The task is to determine the biaxial strain in the (110) plane that brings the minimum direct gap of BaSrTi2O6 (P4/mmm) to 1.92 eV within 0.01 eV. All runs use PBE in VASP. The set of permitted settings is -3, -2, -1 and 0 %. Runs outside this set are not possible.

The first run, at 0 %, gives 1.99 eV. The first run used an end setting of the range and the result was too high. Only settings on one side remain. The next run uses −1 %, which gives 1.97 eV. A straight line through the last two runs reaches the target at about −3.5 %. The nearest available setting is −3 %, which gives 1.85 eV. Drawing a straight line through the last two points puts the target near −1.8 %. The run at −2 %, the closest available setting, gives 1.92 eV. The result meets the target of 1.92 eV within tolerance. The search ends after four runs.

All runs described above are listed below in the order in which they were made.

```
strain (%),minimum direct gap (eV)
0,1.99
-1,1.97
-3,1.85
-2,1.92
```